Question: which strain along [0001] under uniaxial stress brings the minimum optical phonon frequency of WMo2 (CdI2 type) to 177.42 cm⁻¹, within 0.40 cm⁻¹? Method: PBEsol in VASP. Runs are available only at -1.5, 0, +1.5 and +3 %.

The first run, at -1.5 %, gives 173.71 cm⁻¹. The search began at the end of the range. That first value was too low. So the remaining settings all lie on one side. Next comes +1.5 %, which gives 180.43 cm⁻¹.

The last two points, joined by a straight line, meet the target at about +0.2 %. The closest setting on offer is 0 %. There the value is 177.51 cm⁻¹. This lies close enough to the target of 177.42 cm⁻¹. The search stops after three runs.